# Matching a wanted band gap within crystals of four elements

We search 14 crystals of four elements for a band gap of 1.42 eV, allowing 0.10 eV. The band gap of each candidate is computed separately with r2SCAN in the unnamed plane-wave code.

Known values of the formation energy, from earlier calculations, are as follows:

| candidate | formation energy (eV/atom) |
|---|---|
| Hf3TaSiGe (Aem2) | -0.6877 |
| AlIn2SbN4 (I-4) | -0.0963 |
| Sr2TiPtO6 (I4/m) | -2.5953 |
| Ti2Pt2SiGe (R3m) | -1.0219 |
| Ta2V2C3N (Fmm2) | -0.4577 |
| CdGeAsP (I2_12_12_1) | -0.1574 |
| FeCu3Se2S2 (Cmm2) | -0.3445 |
| Al2B4AsP5 (Pmm2) | -0.2952 |
| KScHf2O6 (P4/mmm) | -3.1911 |
| V2MnCdO7 (C2) | -2.2996 |
| ScInC3N6 (R3c) | -0.4839 |
| Al5RhWMo (P4/mmm) | -0.1984 |
| Sc2TiSnO7 (Cm) | -3.0938 |
| YSc2Al2N5 (R-3m) | -1.6906 |

The choice is guided by earlier results for crystals of four elements: where the formation energy is higher, the band gap is mostly smaller. The calculation for Hf3TaSiGe, the first candidate, yields a band gap of 0.00 eV. This is too low, so the next candidate has a lower formation energy: YSc2Al2N5, with -1.6906 eV/atom. It gives 0.83 eV. From the last two results, a linear estimate points to a formation energy of roughly -2.4035 eV/atom. Among those left, V2MnCdO7 is closest with -2.2996 eV/atom. It returns 1.15 eV. A linear estimate from the last two results gives a formation energy of about -2.8134 eV/atom. The closest remaining candidate is Sr2TiPtO6, at -2.5953 eV/atom, which yields 1.36 eV. This crystal falls within the tolerance and is therefore the match. The search took four runs.